Volume per atom of Mg3Sc2Al3InO12 (Cm) as a function of biaxial strain in the (001) plane

Calculations with PET-OMat-S in UPET are used to find a suitable biaxial strain in the (001) plane for Mg3Sc2Al3InO12 (Cm). The target is a volume per atom of 11.25 Å³. The tolerance is 0.01 Å³. Runs are possible only at the following settings: 0, +0.5, +1 and +1.5 %.

At +0.5 %, the first run gives 11.30 Å³. The value so far is too high. Since stretching a crystal usually gives it more volume, the next setting is taken from the side this points to. That setting is 0 %. It gives 11.23 Å³. The results for the neighbouring settings 0 % and +0.5 % enclose the target of 11.25 Å³. Both lie outside the tolerance. The workflow reports 0 % as the closest, with 11.23 Å³. A straight line through the two results crosses the target at about +0.14 %.